We calculate the density of 11 crystals that contain gold one by one with PBE in the unnamed code until one lands within 0.3 g/cm³ of 13.3 g/cm³.

The following table gives the mean atomic mass of every candidate.

\begin{tabular}{lr}
\hline
candidate & mean atomic mass (u) \\
\hline
AuPd2 (P4/nmm) & 136.60 \\
YAuC2N2 (P-1) & 56.32 \\
Al3Au (I4/mmm) & 69.48 \\
Cu2Au (antifluorite) & 108.02 \\
Ta3Au2AsO13 (P-6) & 64.19 \\
Rb3CuAu (P3m1) & 103.38 \\
ZnAu (P2\_13) & 131.18 \\
Au2Br (P6/mmm) & 157.95 \\
CuAu2Cl3 (P-3m1) & 93.97 \\
AlAu (P2\_1/m) & 111.98 \\
AuS2 (P6\_3/mmc) & 87.03 \\
\hline
\end{tabular}

Earlier results for crystals that contain gold show that a higher mean atomic mass mostly goes with a higher density. This guides the choice of the next candidate.

1. The search begins with Cu2Au. Its density comes out at 10.4 g/cm³.
2. Too low. The next choice is AuPd2, with a higher mean atomic mass of 136.60 u, and it returns 13.2 g/cm³.

That value meets the target, which identifies this crystal and ends the search.